# Adjusting strain along [001] under uniaxial stress to obtain a given volume per atom for SnGeSiC (Cm)

The question taken up next concerns SnGeSiC (Cm): which strain along [001] under uniaxial stress gives it a volume per atom of 18.327 Å³, to within 0.009 Å³? It is settled by calculations with PET-MAD-S 1.6 in UPET. Calculations are available at 0, +0.5, +1 and +1.5 % and at no other settings.

We begin at 0 %, where the calculation yields 18.298 Å³.

It is known that stretching a crystal usually gives it more volume. Given a value that is too low, the search turns to +0.5 %, where the result is 18.345 Å³. Although the results for the neighbouring settings 0 % and +0.5 % enclose the target of 18.327 Å³, both remain outside the tolerance. The best of them is +0.5 %, which gives 18.345 Å³. By linear interpolation the target would be reached at about +0.31 %.